Among 13 crystals of space group Cm that contain copper, we searched for one with a Debye temperature of 474 K, within 9 K, calculating the Debye temperature with MACE-MPA-0 in MACE for one candidate at a time.

The volume per atom of each candidate, known from earlier calculations, is listed below.

\begin{tabular}{lr}
\hline
candidate & volume per atom (Å³) \\
\hline
Cu4Hg2GePbSe2S6 & 22.517 \\
MgCu2SiSe3S & 21.672 \\
Cu2GeSe3 & 22.385 \\
CdCu5O6 & 12.286 \\
MgCuO2 & 12.008 \\
MgCu5O6 & 11.723 \\
CoNiCu & 11.249 \\
ZnCdCu2O4 & 13.090 \\
GaCd2CuSe4 & 26.426 \\
NiCu4Ag & 12.841 \\
CuSn5O6 & 19.843 \\
Co2NiCu & 11.198 \\
Al3Cu4AgPt2 & 15.090 \\
\hline
\end{tabular}

Among crystals of space group Cm that contain copper, a larger volume per atom had mostly gone with a lower Debye temperature in earlier results, and this was used to select the next candidate.

For MgCu2SiSe3S, calculated first, the Debye temperature came out as 270 K. This result was too low, so a crystal with a smaller volume per atom was taken next: Co2NiCu, with 11.198 Å³, gave 471 K. This crystal was therefore identified as the one sought, and the search ended after two runs.